For ZrPbS3 (Pnma), we search for the biaxial strain in the (010) plane that gives a mean nearest-neighbour distance of 2.5845 Å, within 0.0005 Å, using PBE as implemented in Quantum ESPRESSO. We compute this quantity only at -3.6, -2.4, -1.2 and 0 %.

At -2.4 %, the calculation yields 2.5874 Å. With the current value too high, we turn to -3.6 %, because stretching a crystal usually moves its atoms apart. This run yields 2.5842 Å. This run satisfies the tolerance and completes the search.